A search among crystals that contain scandium for a given band gap

This search looks among 8 crystals that contain scandium for one with a band gap of 2.909 eV, within 0.070 eV. Candidates are calculated one by one with PBEsol in VASP 6.6.1.

For each candidate, earlier calculations provide the formation energy. These values are given in the table.

```
candidate  structure  formation energy (eV/atom)
ScAuSe2         R-3m                       −0.97
GdScFe4        F-43m                       −0.13
YScInN3         Cmcm                       −1.23
Sc4As3P        Pm-3m                       −1.44
ScBiSO2         I4mm                       −1.98
YSc2AlN4      I4/mmm                       −1.69
KScTi2O6        Pmm2                       −3.07
ScAlCO        P6_3mc                       −1.78
```

For crystals that contain scandium, earlier results link the formation energy and the band gap. A higher formation energy mostly means a smaller band gap. The choice of candidates follows this rule.

First, ScAlCO is calculated. The result is 1.170 eV.

This is too low, so the next candidate has a lower formation energy: KScTi2O6, with −3.07 eV/atom. It gives 2.940 eV.

The value fits the target within the tolerance. The search ends after two runs.